This search looks for the biaxial strain in the (110) plane that gives AlBN2 (P-4m2) a density of 3.30 g/cm³, with a tolerance of 0.01 g/cm³. All runs use PBEsol in VASP. The available settings are limited to -3, -1.5, 0, +1.5 and +3 %.

At -1.5 %, the first result is 3.47 g/cm³. So far the value was too high. The next setting, +1.5 %, lies on the side indicated by the fact that stretching a crystal usually lowers its density. Its result was 3.35 g/cm³.

A linear estimate points to roughly +2.8 %, so the next run is at the nearest setting, +3 %. It gives 3.30 g/cm³. This is within the tolerance. The search ends after three runs.